For Ga2O3 (C2/m), I searched for the biaxial strain in the (001) plane that gives a minimum direct gap of 3.517 eV within 0.030 eV, using HSE06@PBE in GPAW. The structures had been relaxed with PBE beforehand. The setting can only take the values 0, +1, +2 and +3 %.

First run, at 0 %: 3.660 eV. Result of the first run is too high, and it was taken at the outermost setting. The search therefore continues on the only side left, with +1 %, giving 3.497 eV. The target was 3.517 eV, and this result is within the tolerance, which ends the search. If exactly 3.517 eV is wanted, interpolating the runs gives roughly +0.88 %.